The aim is to find, among 9 crystals of space group Fm-3m that contain molybdenum, one with a lattice parameter a of 6.413 Å to within 0.070 Å. I compute the lattice parameter a for one candidate at a time using LDA in GPAW 26.7.0.

Each candidate's mean atomic mass is known in advance, as listed in the following table.

| candidate | mean atomic mass (u) |
|---|---|
| Zn6Mo | 69.7 |
| Cd6Mo | 110.1 |
| W3Mo | 161.9 |
| Ta3Mo | 159.7 |
| Sr2ZnMoO6 | 43.3 |
| Ba2ZnMoO6 | 53.2 |
| TaMo3 | 117.2 |
| Mo3Te | 103.9 |
| Ga6Mo | 73.5 |

Earlier results for crystals of space group Fm-3m that contain molybdenum show that those with a higher mean atomic mass mostly have a smaller lattice parameter a. I use this trend to guide the choice of the next candidate.

I begin with Ba2ZnMoO6 and find a lattice parameter a of 7.977 Å. Too high. A crystal with a higher mean atomic mass comes next, namely Cd6Mo at 110.1 u, which gives 8.237 Å. The value for Cd6Mo runs against the expected trend, so I cannot rely on the mean atomic mass alone. Since the value is too high, the next candidate should have a higher mean atomic mass. I take W3Mo (161.9 u), which yields 6.251 Å. Drawing a straight line through the two most recent results, I place the target at a mean atomic mass of about 157.7 u. Among those left, Ta3Mo (159.7 u) lies nearest and gives 6.419 Å. This crystal is the one sought, as its value is close enough to 6.413 Å to meet the tolerance.